This section finds the pressure that gives GeTeO4 (Cmmm) a mean nearest-neighbour distance of 1.9323 Å. The tolerance is 0.0030 Å. PET-MAD-S 1.6 calculations in UPET are used. Runs are possible only at 0, 5, 10, 15 and 20 GPa.

The search begins at 0 GPa, which gives 1.9542 Å. The last result is too high, and pressure usually brings the atoms closer together. The next setting is 5 GPa. It yields 1.9381 Å.

The direction was right, the step too short. We continue to 15 GPa and get 1.9109 Å. The results at 5 GPa and 15 GPa bracket the target. We run at 10 GPa and get 1.9239 Å. The search ends without a match. The target of 1.9323 Å sits between the results for 5 GPa and 10 GPa. These settings are adjacent, and neither result is close enough. The best is 5 GPa, giving 1.9381 Å. Interpolating linearly gives an estimate of about 7.0 GPa.

Table of all runs, in the order carried out:

```
pressure (GPa),mean nearest-neighbour distance (Å)
0,1.9542
5,1.9381
15,1.9109
10,1.9239
```